### Target mean nearest-neighbour distance of ScGeSbSe4 (I-4m2) and the corresponding strain along [001] under uniaxial stress

Calculations with PBEsol in the unnamed plane-wave code were used to find the strain along [001] under uniaxial stress at which ScGeSbSe4 (I-4m2) attains a mean nearest-neighbour distance of 2.7189 Å, within 0.0020 Å. The settings available for the runs are limited to -2.4, -1.2, 0, +1.2 and +2.4 %.

The calculation at 0 %, the first of the series, gave 2.7227 Å. The result up to this point was too high. This, together with the fact that stretching a crystal usually moves its atoms apart, led to −1.2 % being calculated next, and 2.7147 Å was obtained. Between −1.2 % and 0 %, two neighbouring settings, the target of 2.7189 Å is passed, but neither result lies within the tolerance. The nearer one belongs to 0 % and amounts to 2.7227 Å. On a straight line between the two, the target would be reached at about −0.6 %.